## Screening films with (11-20) faces for a target electron affinity

For 9 films with (11-20) faces, the electron affinity is computed candidate by candidate with r2SCAN in the unnamed plane-wave code until one reaches 4.436 eV within 0.060 eV. The calculations used structures relaxed at the PBEsol level.

For each candidate, the band gap is available from earlier calculations and is given in the table below.

<table>
<tr><th>candidate</th><th>crystal structure</th><th>film</th><th>band gap (eV)</th></tr>
<tr><td>Sn(11-20)</td><td>R-3</td><td>12.7 Å, H-capped</td><td>0.3</td></tr>
<tr><td>GaAlAs2(11-20)</td><td>R3m</td><td>14.0 Å</td><td>1.1</td></tr>
<tr><td>SiGeSn(11-20)</td><td>P3m1</td><td>4.2 Å, H-capped</td><td>2.2</td></tr>
<tr><td>In2TlP3(11-20)</td><td>P3m1</td><td>6.3 Å</td><td>0.9</td></tr>
<tr><td>Al2GaInP4(11-20)</td><td>R3m</td><td>9.8 Å</td><td>1.3</td></tr>
<tr><td>RbCd4As3(11-20)</td><td>R-3m</td><td>4.5 Å</td><td>1.3</td></tr>
<tr><td>Si9C(11-20)</td><td>R3m</td><td>3.7 Å</td><td>0.8</td></tr>
<tr><td>MgZnO2(11-20)</td><td>P3m1</td><td>8.2 Å</td><td>2.5</td></tr>
<tr><td>Ga3AlAs4(11-20)</td><td>R3m</td><td>8.0 Å</td><td>1.3</td></tr>
</table>

Earlier results for films with (11-20) faces show that a larger band gap mostly accompanies a smaller electron affinity. This trend guides the choice of candidates. Initial candidate: GaAlAs2(11-20), with 4.302 eV. The value falls short of the target. In2TlP3(11-20), whose band gap is smaller at 0.9 eV, is calculated next. It gives 4.430 eV. This crystal is therefore identified as the one sought, and no further candidates are examined.